## Finding the thickness of a film with (110) faces that gives GaP (zinc blende) the wanted minimum direct gap

For GaP (zinc blende), we look for the thickness of a film with (110) faces at which the minimum direct gap comes to 1.804 eV, allowing 0.030 eV either way. We use MS2 in GPAW for each calculation. Keep in mind that the structures were first relaxed with PBEsol, and only then were the values calculated with another method. Only the settings 5.8, 9.6, 13.5 and 17.3 Å can be used for the runs, so we have to pick from this list.

The first run, at 17.3 Å, gives 2.001 eV. Here is what we know so far: the first run used the end of the range, and its value is too high. The remaining settings all lie on one side of it. Trying 13.5 Å next, we get 1.887 eV.

The last step went the right way but not far enough, so we go further, to 5.8 Å. This gives 0.946 eV. The target is somewhere between the results at 5.8 Å and 13.5 Å. A run at 9.6 Å, between them, gives 1.801 eV. Good, that lies within the tolerance of the target value. The search ends here.